Which of 12 crystals of two elements has an elastic constant C12 of 151.9 GPa within 2.0 GPa? To answer this, candidates were calculated one after another using r2SCAN+D3(BJ) as implemented in VASP.

The volume per atom of each candidate, as known from earlier calculations, is listed in the table below.

| candidate | structure | volume per atom (Å³) |
|---|---|---|
| As3P | R-3m | 20.50 |
| P2O3 | Fd-3m | 16.45 |
| MgCl2 | CdI2 type | 21.77 |
| TeO2 | rutile | 14.30 |
| AlAs | Pa-3 | 20.80 |
| LiBr | wurtzite | 24.32 |
| Mg3P2 | P-3m1 | 18.94 |
| SnBr4 | P-43m | 36.44 |
| LiI | wurtzite | 31.98 |
| HgI | I4/mmm | 35.89 |
| SrH2 | fluorite | 16.51 |
| PBr3 | P6_3 | 33.36 |

Previous results for crystals of two elements show a general tendency for the elastic constant C12 to be lower when the volume per atom is larger, and candidates were chosen with this in mind.

The calculation for SrH2, the first candidate, gives 19.5 GPa. The result is under the target, so we moved to TeO2, a crystal with a smaller volume per atom (14.30 Å³). Its value is 151.8 GPa. This is the crystal sought, identified after two runs.